**Which strain along [110] under uniaxial stress brings the density of ZrSO (P4/nmm) to its target value**

Using PBEsol in VASP 6.6.1, we searched for the strain along [110] under uniaxial stress that brings the density of ZrSO (P4/nmm) to 5.71 g/cm³, with a tolerance of 0.01 g/cm³. Only the settings 0, +1, +2 and +3 % were available for runs, and no values between them have been computed.

A first run at 0 % yielded 5.74 g/cm³. The value obtained so far was too high, and since stretching a crystal usually lowers its density, the search moved to +2 %, which gave 5.68 g/cm³. Drawing a straight line through the two most recent results puts the target near +1.0 %. We therefore chose +1 %, which is as close as the settings allow, and found 5.71 g/cm³. That is close enough to the target of 5.71 g/cm³, and no further runs were needed.